**Crystals of space group I-42m that contain oxygen: matching a target minimum direct gap**

Target: a minimum direct gap of 1.106 eV, within 0.100 eV. The candidates are 11 crystals of space group I-42m that contain oxygen. Their minimum direct gap is calculated one by one with PBEsol in Quantum ESPRESSO 7.5. Earlier calculations supply the formation energy. The table gives it for every candidate.

| candidate | formation energy (eV/atom) |
|---|---|
| CsLaSn2O6 | −2.0740 |
| ZrTi2GeO8 | −2.8561 |
| Zr3TiO8 | −3.4281 |
| SrCaHf2O6 | −3.4594 |
| HfAl2PbO6 | −2.6598 |
| BaSrHf2O6 | −3.4746 |
| KLaTi2O6 | −3.1298 |
| ScHf2AgO6 | −2.8830 |
| LiLaTi2O6 | −3.1207 |
| NaLaTi2O6 | −3.1309 |
| GeSn3O8 | −1.6286 |

Earlier results for crystals of space group I-42m that contain oxygen show a trend. Those with a higher formation energy mostly have a smaller minimum direct gap. This guides the choice. The rule applies only to crystals of space group I-42m that contain oxygen. First candidate: BaSrHf2O6. The calculation gives 4.005 eV. The result is too high. Next comes CsLaSn2O6, with a higher formation energy of −2.0740 eV/atom. Its value is 1.034 eV. That is the crystal looked for. No further candidates are needed.